The question addressed here is at which biaxial strain in the (0001) plane the density of Hf2NbMoN4 (P-6m2) comes to 11.674 g/cm³ within 0.010 g/cm³. Calculations with PET-OMAD-S in UPET 0.3.1 provide the answer. Calculations are available only at the settings -0.5, 0, +0.5 and +1 %.

A first calculation at -0.5 % yields 11.743 g/cm³. The value obtained so far is too high. Since stretching a crystal usually lowers its density, the next run uses +0.5 %, which gives 11.606 g/cm³. A straight line through the last two runs reaches the target at about 0.00 %. The nearest available setting is 0 %, which gives 11.674 g/cm³. The target of 11.674 g/cm³ is thereby met within the tolerance, and the search ends after three runs.

The runs are summarized below in the sequence in which they were made.

| strain (%) | density (g/cm³) |
|---|---|
| -0.5 | 11.743 |
| 0.5 | 11.606 |
| 0 | 11.674 |